Finding the biaxial strain in the (100) plane at which CdZnS2 (Ima2) reaches a target density

Calculations with PET-OMat-S+D3(BJ) in UPET were used to determine the biaxial strain in the (100) plane at which CdZnS2 (Ima2) attains a density of 4.60 g/cm³, within 0.01 g/cm³. Within this study, runs can be made at -4.5, -3, -1.5 and 0 % and at no other setting.

We started at -4.5 %, which gives 4.74 g/cm³. At this stage the result was too high. It is known that stretching a crystal usually lowers its density, so -1.5 % was chosen next, giving 4.59 g/cm³. Since this result is within the tolerance, no further runs were needed. In total, the search took two runs.